Finding the strain along [100] under uniaxial stress at which Ta2O5 (C2/c) reaches a target volume per atom

Using VASP 6.6.1 with TM, we search for the strain along [100] under uniaxial stress that gives Ta2O5 (C2/c) a volume per atom of 12.092 Å³, accepting any result within 0.007 Å³ of this value. Runs are available at 0, +0.75, +1.5 and +2.25 % and at no other setting.

We begin at 0 %, where the calculation yields 11.994 Å³. As the current result is too low and stretching a crystal usually gives it more volume, the search continues on the side this indicates, with +0.75 %. That run gives 12.033 Å³. The last step went in the right direction but not far enough, so we continue further to +1.5 %, which gives 12.070 Å³. Fitting a straight line to the last two results suggests a setting of about +1.95 %. The run at +2.25 %, which is closest to this estimate, gives 12.106 Å³. The search ends without a setting that satisfies the tolerance. Settings +1.5 % and +2.25 % are neighbours and their results enclose the target of 12.092 Å³, yet both miss it by more than allowed. Interpolating linearly between them places the target near +1.96 %, while the closest actual result, 12.106 Å³, belongs to +2.25 %.